Which of these 13 films that contain gallium has an ionisation energy of 4.87 eV, within 0.05 eV? We find out by calculating ionisation energy for one candidate after another with PBEsol in VASP.

For each candidate, the mean nearest-neighbour distance is already known from earlier calculations, as shown in the table.

| candidate | crystal structure | film | mean nearest-neighbour distance (Å) |
|---|---|---|---|
| AlGaS3(010) | Cc | 6.4 Å | 2.23 |
| GaIn4As3P2(11-20) | R3m | 8.4 Å | 2.52 |
| Al2Ga2P3Cl3(100) | – | 10 Å, P at the surface | 2.35 |
| AlGa2SbP2(11-20) | – | 8 Å, Sb at the surface | 2.39 |
| GaAlN2(010) | Cm | 7.9 Å | 1.86 |
| GaSiO3(11-20) | P-31m | 7.0 Å | 1.75 |
| Ga4InP5(11-20) | R3m | 5.9 Å | 2.35 |
| AlGa2AsP2(010) | Imm2 | 5.9 Å | 2.37 |
| Ga3InSbAs3(010) | Cm | 8.3 Å | 2.49 |
| AlGa4Sb5(100) | Imm2 | 4.3 Å | 2.61 |
| ScGaIn2N4(010) | – | 9 Å, Ga at the surface | 2.19 |
| Ga3Sb2P(11-20) | P3m1 | 8.3 Å | 2.49 |
| Ga2InAs2P(100) | Imm2 | 4.1 Å | 2.38 |

Earlier results for films that contain gallium show that those with a larger mean nearest-neighbour distance mostly have a lower ionisation energy. We can use that to guide the choice. First up is GaIn4As3P2(11-20): 5.06 eV. The value being too high, the search turns to AlGa4Sb5(100), which has a larger mean nearest-neighbour distance (2.61 Å). Its calculated value is 4.89 eV. So this is the crystal we were looking for.